The task is to find the biaxial strain in the (0001) plane that brings the density of Sb2TeSe2 (R-3m) to 6.331 g/cm³, within 0.010 g/cm³. Each run is a calculation with PBE+D3(BJ) in VASP 6.6.1. Calculations are available only at the following settings: -2, -1, 0, +1 and +2 %.

The first setting is -1 %. It gives 6.365 g/cm³.

So far the result is too high. It is known that stretching a crystal usually lowers its density. The search therefore moves to 0 %. The value there is 6.306 g/cm³. No available setting meets the target. The results for -1 % and 0 % enclose 6.331 g/cm³, yet both fall outside the tolerance. Of these, 0 % comes nearest, with 6.306 g/cm³. Linear interpolation places the target at about -0.4 %.